This section searches 10 crystals of space group P-43m that contain nitrogen for a crystal with a bulk modulus of 69 GPa, to within 5 GPa. Each candidate in turn is calculated in UPET with PET-OMAD-S. The table that follows lists the mean nearest-neighbour distance of each candidate, taken from earlier calculations.

```json
[
  {"candidate": "In4PN3", "mean nearest-neighbour distance (Å)": 2.23},
  {"candidate": "Li4Zn4PN3", "mean nearest-neighbour distance (Å)": 2.18},
  {"candidate": "In4As3N", "mean nearest-neighbour distance (Å)": 2.39},
  {"candidate": "Ga4P3N", "mean nearest-neighbour distance (Å)": 2.15},
  {"candidate": "Ga3BN4", "mean nearest-neighbour distance (Å)": 1.75},
  {"candidate": "Ga4PN3", "mean nearest-neighbour distance (Å)": 2.03},
  {"candidate": "Ga4AsN3", "mean nearest-neighbour distance (Å)": 2.05},
  {"candidate": "Mg4SnN4", "mean nearest-neighbour distance (Å)": 2.09},
  {"candidate": "Al4PN3", "mean nearest-neighbour distance (Å)": 1.99},
  {"candidate": "B4PN3", "mean nearest-neighbour distance (Å)": 1.66}
]
```

In the search that follows, one guide is the trend seen earlier for crystals of space group P-43m that contain nitrogen: where the mean nearest-neighbour distance is larger, the bulk modulus is mostly lower.

1. A first calculation, for B4PN3, yields a bulk modulus of 280 GPa.
2. The result lies above the target. The next candidate therefore has a larger mean nearest-neighbour distance, namely In4As3N at 2.39 Å, and gives 67 GPa.

Here the target of 69 GPa is met, and the crystal in question has been found after two runs.